Among crystals that contain hydrogen, one crystal with the wanted electronic permittivity

Here, 10 crystals that contain hydrogen are candidates for an electronic permittivity of 3.84, with a tolerance of 0.20. Their electronic permittivities are calculated singly with PBEsol, run in VASP, until one fits.

The following table gives the band gap for every candidate, taken from earlier calculations.

| candidate | band gap (eV) |
|---|---|
| K4H3I (Pm-3m) | 2.949 |
| LaH2F (P6/mmm) | 2.320 |
| AlHO2 (Pnnm) | 6.097 |
| Na2BH4ClO4 (P4/nmm) | 4.638 |
| Ba2HN (P-3m1) | 1.410 |
| CdGeH2O4 (Pm) | 1.351 |
| Zn2FeH6 (Fm-3m) | 2.032 |
| NaCuH2Se2 (C2) | 1.890 |
| NaLi2H3 (P-3m1) | 3.636 |
| K2MgH4 (I4/mmm) | 3.336 |

In crystals that contain hydrogen, as earlier calculations show, a larger band gap mostly coincides with a lower electronic permittivity. The search takes this tendency as its guide.

The search starts with K2MgH4, which gives 3.28. Since the value is too low, the next candidate should have a smaller band gap. K4H3I, with 2.949 eV, gives 2.85. With K4H3I, the value moved in the wrong direction, a reminder that the band gap is only a rough guide. The search proceeds. Since the value is too low, the next candidate should have a smaller band gap. LaH2F, with 2.320 eV, gives 3.98. That matches the target of 3.84, so this crystal is the one being looked for.